Calculations with PBEsol in Quantum ESPRESSO were used to establish the thickness of a hydrogen-capped film with (11-20) faces at which Ge (P6_3/mmc) attained a minimum direct gap of 3.025 eV, with a tolerance of 0.090 eV. The grid of settings comprised 4, 6, 8 and 10 Å only.

Starting at 8 Å, we obtained 1.600 eV. A second run was needed to determine the direction, because the value was too low. At 4 Å it gave 2.968 eV. The result met the target of 3.025 eV within the tolerance, so no further runs were made.